We search 9 crystals of space group P-4m2 for a crystal whose volume per atom is 21.448 Å³ to within 0.700 Å³. Each candidate is calculated separately with PBEsol, using GPAW 26.7.0.

We already have the mean atomic mass for each crystal, as follows.

```
candidate,mean atomic mass (u)
ZrTiO4,34
In4SbAsP2,90
ZnGeAs2,72
Co3Ni3CuPt,76
Hf3WO8,71
AlSbAs2,75
ZrNbGe2O8,38
LaCeCd3Pb3,155
Fe3Co2Ni3,58
```

Among crystals of space group P-4m2, a higher mean atomic mass has mostly gone with a larger volume per atom in earlier results. This guides which candidate to try next.

ZrNbGe2O8 is the first candidate. Its result is 10.456 Å³.

Since the result is below the target, the next candidate should have a higher mean atomic mass. We choose In4SbAsP2 (90 u), which gives 28.072 Å³.

A linear estimate from the last two results places the target near a mean atomic mass of 70 u. The nearest remaining candidate is Hf3WO8 (71 u), which yields 10.551 Å³.

From a straight line through the two most recent results, the target corresponds to a mean atomic mass of about 83 u. The closest remaining crystal is Co3Ni3CuPt (76 u), with a result of 11.212 Å³.

After four runs, we stop the search without having found the crystal we were looking for. The rule we followed, together with the values obtained so far, places the wanted mean atomic mass between 76 u and 90 u. No candidate left on the list lies in that interval. The nearest value we obtained was 28.072 Å³, for In4SbAsP2.